# Computational screening of crystals that contain indium by effective hole mass

Which of 11 crystals that contain indium has an effective hole mass of 0.356 mₑ, within 0.020 mₑ? We calculate effective hole mass for one candidate at a time, at the LAK level with VASP. Prior to these calculations, the geometries were relaxed using r2SCAN.

For each candidate, the minimum direct gap from earlier calculations is shown below.

```
candidate           minimum direct gap (eV)
Ba3In2Se3O3 (Imm2)                     0.95
AlIn3N4 (Pm)                           1.06
GaIn4P5 (Imm2)                         1.68
In5SbAs3P (Cm)                         0.43
AlInCdTe4 (I-4)                        2.02
In8As5P3 (Pm)                          0.87
AlGaIn2Sb2As2 (Cm)                     0.59
GaInP2 (Pmn2_1)                        2.00
AlIn2BN4 (I-4)                         2.14
Al3InSb2P2 (R3m)                       1.17
Al5InP6 (P3m1)                         2.52
```

Among crystals that contain indium, a larger minimum direct gap has mostly gone with a larger effective hole mass in earlier results. The choice of candidates follows this trend.

We begin with Al5InP6, obtaining 0.455 mₑ. Next is AlIn2BN4, whose minimum direct gap of 2.14 eV is smaller. Its result is 1.144 mₑ. Against expectation, AlIn2BN4 moves the result away from the target, so more than minimum direct gap is at work. The search proceeds. A smaller minimum direct gap is needed, and In5SbAs3P (0.43 eV) is calculated next, returning 0.095 mₑ. The linear estimate for minimum direct gap is about 0.86 eV. Of the remaining candidates, In8As5P3 (0.87 eV) is nearest and returns 0.153 mₑ. A larger minimum direct gap is needed, and AlIn3N4 (1.06 eV) is calculated next, returning 0.364 mₑ. Since this agrees with the target of 0.356 mₑ, the search ends with this crystal.